### Which of the films that contain barium has the wanted surface energy

We search 13 films that contain barium for a surface energy of 0.561 J/m², allowing 0.020 J/m². The candidates are calculated one after another with SevenNet-l3i5, using SevenNet 0.13.0. The mean nearest-neighbour distance of the candidates, from earlier calculations, is as follows.

| candidate | crystal structure | film | mean nearest-neighbour distance (Å) |
|---|---|---|---|
| BaNi2As2(001) | C2/m | 3.9 Å | 2.415 |
| BaCa2As2(100) | Cmc2_1 | 9.3 Å | 2.921 |
| BaNi2AsP(100) | I4mm | 7.9 Å | 2.405 |
| BaCeO2F2(11-20) | R3m | 4.1 Å | 2.262 |
| Ba2CuO3(100) | Immm | 7.6 Å | 2.153 |
| BaCa2F6(10-10) | P-3m1 | 14.0 Å | 2.339 |
| BaTa2O6(100) | Pbam | 9.1 Å | 2.012 |
| BaSrCuO3(010) | Imm2 | 6.0 Å | 2.162 |
| Ba2AlAs(010) | Amm2 | 7.6 Å | 3.063 |
| BaPtSi3(100) | I4mm | 4.4 Å | 2.620 |
| BaFe2AsP(100) | I4mm | 7.8 Å | 2.412 |
| BaMgC2O6(11-20) | R-3m | 10.1 Å | 1.514 |
| BaClF(100) | P4/nmm | 6.5 Å | 2.768 |

For films that contain barium, earlier results show that mean nearest-neighbour distance and surface energy mostly move in opposite directions: a larger mean nearest-neighbour distance usually means a lower surface energy. The choice follows from this.

1. Our first choice is Ba2CuO3(100), and its surface energy is 0.854 J/m².
2. The result is above the target. We therefore turn to a crystal with a larger mean nearest-neighbour distance, namely BaClF(100) (2.768 Å), and obtain 0.394 J/m².
3. The linear estimate from the last two results is a mean nearest-neighbour distance of about 2.545 Å. Of the crystals left, BaPtSi3(100), at 2.620 Å, is nearest, and it gives 0.554 J/m².

This crystal meets the target of 0.561 J/m² within the tolerance, so it is the one we wanted.